Exercise: searching crystals that contain manganese for a wanted mean nearest-neighbour distance

We have 12 crystals that contain manganese. We look for one with a mean nearest-neighbour distance of 2.52 Å, within 0.03 Å. Each candidate is calculated separately with MACE-MPA-0, using MACE 0.3.16.

We start from the mean atomic mass, which is known for all candidates:

| candidate | structure | mean atomic mass (u) |
|---|---|---|
| HfMn | CsCl type | 116.71 |
| CsMn2B2 | I4/mmm | 52.88 |
| MnB | I4_1/amd | 32.87 |
| Mn5CuSe6 | R-3 | 67.67 |
| TiMnFe4 | P-6m2 | 54.36 |
| Sr2Mn2O5 | Pbam | 40.57 |
| MnSnSbN | P3m1 | 77.35 |
| MnAlCoSi | F-43m | 42.23 |
| K2MnS2 | Ibam | 39.45 |
| Mn3Fe3SbP2 | P-6 | 57.34 |
| MnCdTe2 | P4/mmm | 105.64 |
| MnCo2Pd5 | Pm | 88.11 |

Earlier results for crystals that contain manganese show that those with a higher mean atomic mass mostly have a larger mean nearest-neighbour distance. We use this to choose the next candidate.

1. The first candidate is MnSnSbN. Its mean nearest-neighbour distance comes out as 2.21 Å.
2. This is too low. So we pick a crystal with a higher mean atomic mass: MnCdTe2, with 105.64 u. It gives 2.99 Å.
3. Draw a straight line through the last two points. It meets the target near a mean atomic mass of 88.59 u. The closest remaining candidate is MnCo2Pd5 (88.11 u). The result is 2.60 Å.

Summary of the search. Lower bound on the mean atomic mass: 77.35 u. Upper bound: 88.11 u. Both bounds follow from the results so far and the search rule. Untried candidates in this range: none. Closest result: MnCo2Pd5, with 2.60 Å.